Selection of crystals that contain aluminium by volume per atom

The aim was to find which of 12 crystals that contain aluminium had a volume per atom of 18.8 Å³, within 0.7 Å³. The volume per atom was calculated for one candidate at a time with PBE in VASP. The mean atomic mass was available for all candidates before the search and is shown in the following table.

| candidate | structure | mean atomic mass (u) |
|---|---|---|
| Al5GaN6 | P3m1 | 24.06 |
| Al2GaSb3 | P6/mmm | 81.49 |
| AlH2 | I4_1/amd | 9.67 |
| ScAl2Sb2As | P4/mmm | 69.56 |
| Al2GaP3 | P31m | 36.10 |
| ZrAl3B3N | Cmmm | 27.33 |
| Sc4Al | R-3m | 41.36 |
| AlB3P4 | P3m1 | 22.91 |
| Al5BP6 | P31m | 27.63 |
| AlRu3 | P6/mmm | 82.55 |
| Al2BC3 | P4/mmm | 16.80 |
| Al3B2N | P4/mmm | 19.43 |

Among crystals that contain aluminium, a higher mean atomic mass mostly went with a larger volume per atom in earlier results, and the search made use of this.

The search began with Al3B2N, whose volume per atom came out as 12.6 Å³.

Since the value was too low, Sc4Al was calculated next, as its mean atomic mass of 41.36 u was higher. The result was 22.4 Å³.

The straight line through the two latest results met the target at a mean atomic mass of about 33.30 u, and Al2GaP3, at 36.10 u, was the nearest candidate left. It gave 20.8 Å³.

A linear estimate from the last two results placed the target near a mean atomic mass of 29.52 u. The closest remaining candidate was Al5BP6, at 27.63 u, which gave 19.1 Å³.

The search ended here, since this crystal was the one being looked for.